Goal: a Young's modulus of 101.27 GPa, within 3.00 GPa. Candidates: 11 crystals that contain fluorine. Method: r2SCAN in VASP 6.6.1, one candidate per run. From earlier calculations, the mean nearest-neighbour distance of each candidate is known:

| candidate | mean nearest-neighbour distance (Å) |
|---|---|
| RbMgF3 (cubic perovskite) | 2.19 |
| CoF2 (rutile) | 2.00 |
| Rb2KAsF6 (Fm-3m) | 2.33 |
| InF3 (R-3c) | 2.08 |
| Sr4H7F (P-43m) | 2.53 |
| K3SF (Pm-3m) | 2.72 |
| KF (rock salt) | 2.66 |
| MnTlF3 (cubic perovskite) | 2.29 |
| CaPb3F8 (Pm-3m) | 2.45 |
| ScF3 (ReO3 type) | 2.02 |
| CaF2 (fluorite) | 2.36 |

In crystals that contain fluorine, mean nearest-neighbour distance and Young's modulus mostly move in opposite directions: a larger mean nearest-neighbour distance goes with a lower Young's modulus. Earlier results show this, and we use it here.

1. We start with Sr4H7F. The result is 68.32 GPa.
2. Since the result is too low, we choose a crystal with a smaller mean nearest-neighbour distance. This is MnTlF3, at 2.29 Å. Its result is 78.51 GPa.
3. The result is below the target. Next: a crystal with a smaller mean nearest-neighbour distance, namely InF3 (2.08 Å). Result: 51.48 GPa.
4. This is further from the target, not closer. So mean nearest-neighbour distance does not explain everything. The search continues after InF3. Since the result is too low, we choose a crystal with a smaller mean nearest-neighbour distance. This is CoF2, at 2.00 Å. Its result is 99.21 GPa.

That matches the target. The search stops here.